Which of 14 crystals that contain magnesium has a volume per atom of 8.65 Å³, within 0.80 Å³? Candidates were calculated one at a time using PBE in the unnamed code.

Known values of the mean atomic mass for the candidates are tabulated below.

```
candidate            structure  mean atomic mass (u)
Mg2Zn3O5                  R-3m                  32.5
Mg3B                     Fm-3m                  20.9
Mg3ZrN2                   C2/m                  32.0
Mg2S3                     R-3m                  29.0
MgZr2Au2                I4/mmm                 120.1
MgH6                     P-6m2                   4.3
Mg2Ge3                  I4_132                  53.3
Mg2Se                   I4/mmm                  42.5
Mg3Be                    Fm-3m                  20.5
Mg2ZnCd9S6O6                P1                  58.9
MgSiSe3       cubic perovskite                  57.9
Mg5CdTe6                 P-3m1                  83.3
MgO2                    I4/mcm                  18.8
MgCd3Se4                 I-42m                  84.7
```

Earlier results for crystals that contain magnesium showed that those with a higher mean atomic mass mostly had a larger volume per atom. This trend was used to choose the next candidate. MgSiSe3 was calculated first. Its volume per atom came out at 22.96 Å³. With the result too high, the search moved to a lower mean atomic mass: MgH6 (4.3 u), which gave 8.45 Å³. This crystal satisfied the criterion, and the search was closed.